**Finding the biaxial strain in the (0001) plane at which InAlN2 (R3m) reaches a chosen Poisson's ratio**

The task is to find the biaxial strain in the (0001) plane at which InAlN2 (R3m) has a Poisson's ratio of 0.291, allowing a deviation of 0.001. To do so, we perform calculations with PBEsol in Quantum ESPRESSO 7.5. The calculations can be carried out only at the following settings: -1, -0.5, 0, +0.5 and +1 %.

We begin at 0 % and obtain 0.300.

The value is above the target, but one run alone does not show which way to move. A second run at -1 % yields 0.310.

Assuming a straight line through the two most recent points, we expect the target at about +0.90 %. The run at +1 %, the nearest available setting, gives 0.291.

This completes the search: +1 % gives 0.291, which meets the target. It took three runs in all.